At which volume per atom does the pressure of AgBr (rock salt) reach 5.4 GPa, give or take 0.2 GPa? Calculations with HSE06 in VASP can answer that. Results can be obtained for 22.225, 22.85, 23.645 and 24.205 Å³ and nothing in between.

We start at 24.205 Å³ and get 0.8 GPa. The value so far is too low. Since a smaller volume means a higher pressure, the next setting to try is 22.85 Å³, which gives 3.5 GPa.

On a straight line through the last two points, the target sits at about 21.90 Å³. The closest setting available is 22.225 Å³, with a result of 5.3 GPa. That is within the tolerance, so the search ends here after three runs.